The effective hole mass of crystals that contain tin: looking for a target value

Which of 10 crystals that contain tin has an effective hole mass of 0.729 mₑ, within 0.070 mₑ? To find out, the effective hole mass was calculated for one candidate after another with LDA in CP2K. Before these calculations, the structures were relaxed using a different method, PBE. The minimum direct gap of each candidate is already known from earlier calculations and is listed in the table below.

```
candidate,structure,minimum direct gap (eV)
ZnSnO3,R32,1.0
Ge2Sn2Te3S,Cm,0.5
Si7SnC8,Cm,1.7
Tl2SnPbICl5,Pmmm,0.9
Si2SnCO8,C2,2.8
Si3SnO8,C2/m,2.8
Ge2SnN4,Imma,0.6
Si7Ge8Sn,Cm,0.4
Mg2SiSnN4,I-4,2.5
Si2GeSnO8,Cmm2,1.9
```

The choice of candidates was guided by earlier results for crystals that contain tin, in which a larger minimum direct gap is mostly accompanied by a larger effective hole mass.

The calculation for Ge2Sn2Te3S, the first candidate, gives 0.124 mₑ. Since the result is too low, I moved to ZnSnO3, whose minimum direct gap is larger at 1.0 eV, and this gives 1.780 mₑ. A linear estimate based on the last two results suggests a minimum direct gap of about 0.7 eV. Of the remaining crystals, Ge2SnN4 (0.6 eV) lies nearest to this, and its result is 0.743 mₑ. The result is within the tolerance of the target, which means this is the crystal being looked for. The search took three runs.